# A search over the biaxial strain in the (001) plane for a target band gap of Ba3In2O6 (I4/mmm)

At which biaxial strain in the (001) plane does Ba3In2O6 (I4/mmm) attain a band gap of 0.98 eV within 0.01 eV? I address this question with PBEsol in VASP 6.6.1. Only the settings -2.4, -1.6, -0.8 and 0 % could be computed, so the answer has to be chosen from among them.

I begin at 0 %, where I find 0.95 eV. My first result, obtained at one limit of the settings, was below the target. With only one direction left to explore, I ran -1.6 % next and obtained 1.01 eV.

Drawing a straight line through the two most recent results, I place the target at about -0.80 %. The calculation at -0.8 %, the closest setting available, yields 0.98 eV. I reach the target at -0.8 % with 0.98 eV, after three runs in total.